Which of 10 crystals that contain selenium has a minimum direct gap of 1.1 eV, within 0.1 eV? We calculate the minimum direct gap with r2SCAN+D4 in VASP 6.6.1, one candidate at a time. The structures used here come from an earlier relaxation with r2SCAN. The mean atomic mass is already known for each candidate. The table lists it.

```
candidate    structure  mean atomic mass (u)
KAg3Se2           C2/m                  86.8
MgCd7Se2S6        P3m1                  72.6
MgAu2SiSe3S         Cm                  89.4
LaCuSeO         P4/nmm                  74.4
Zn5Te2Se3         Imm2                  81.9
Mg3Zn2CdSe6       P3m1                  65.8
MgZn7Se2S6        P3m1                  52.0
Mg5Te3Se2           Cm                  66.2
MgCu2SiSe3S         Cm                  56.1
MgZnSe2            R3m                  61.9
```

Earlier results for crystals that contain selenium show that a higher mean atomic mass mostly goes with a smaller minimum direct gap. This guides the choice.

For MgZnSe2, the first candidate, the minimum direct gap is 2.2 eV. Above the target. Next candidate: KAg3Se2, with a higher mean atomic mass of 86.8 u. Result: 0.4 eV. A straight line through the last two results reaches the target at a mean atomic mass near 77.1 u. The closest candidate still left is LaCuSeO (74.4 u), which gives 1.9 eV. From a straight line through the two most recent points, a mean atomic mass of about 81.0 u is expected to meet the target. Among those left, Zn5Te2Se3 (81.9 u) is nearest, and its result is 1.3 eV. The search ends here without a match. The results so far and the search rule place the wanted mean atomic mass between 81.9 u and 86.8 u. No untried candidate falls in that range. The closest result is that of Zn5Te2Se3, at 1.3 eV.